I wanted to find the biaxial strain in the (001) plane at which the density of NbV4Si3 (I4/mcm) reaches 5.55 g/cm³, within 0.01 g/cm³, using r2SCAN calculations in VASP. In this setup, runs are possible only at 0, +1.2, +2.4 and +3.6 %.

I started at 0 % and obtained 5.82 g/cm³. The last value was too high. Because stretching a crystal usually lowers its density, I chose +1.2 % for the next run, and it gave 5.72 g/cm³. The linear estimate from the two latest runs is +3.2 %. Taking the nearest setting, +3.6 %, I obtained 5.54 g/cm³. The result lies within the tolerance of the target, so no further runs are needed.